This search looks for the pressure that brings the mean nearest-neighbour distance of NiSi2 (fluorite) to 2.2694 Å within 0.0030 Å. All runs use PBEsol in VASP 6.6.1. Only the settings 0, 4, 8, 12 and 16 GPa were available for the runs.

The search begins at 0 GPa, with a result of 2.3341 Å. So far the result is too high, and because pressure usually brings the atoms closer together, the search moves to 8 GPa. There the calculation gives 2.2987 Å. Linear estimation from the last two runs gives about 14.6 GPa. At 16 GPa, the closest setting available, the result is 2.2701 Å. With this value inside the tolerance, the search stops after three runs.